The question is which of 13 crystals of space group I-42m reaches an effective electron mass of 0.382 mₑ, with a tolerance of 0.040 mₑ. Candidates are calculated individually with r2SCAN in the unnamed plane-wave code.

The band gap of each candidate is known from earlier calculations and is listed below.

```
candidate,band gap (eV)
SrAl2SnO6,1.5
CdAg2SiTe4,0.6
TiZnCu2S4,0.8
Zr2TiSnO8,2.7
Zn2AlAgS4,2.4
Zn2AlCuTe4,1.6
Al4SbAsP2,1.3
KZr2BiO6,2.8
LaYGa2O6,4.2
BaSrZr2O6,4.1
ZrHf3O8,5.0
Ga4GeSb2Se,0.3
Mg2ZnCdSe4,2.2
```

The choice is guided by earlier results for crystals of space group I-42m: a larger effective electron mass is mostly found where the band gap is larger.

Starting with Al4SbAsP2, the result is 0.279 mₑ. Since the value is below the target, a crystal with a larger band gap is chosen next. This is SrAl2SnO6 (1.5 eV), which gives 0.373 mₑ. The result matches the target of 0.382 mₑ within the tolerance, so this crystal is the one sought.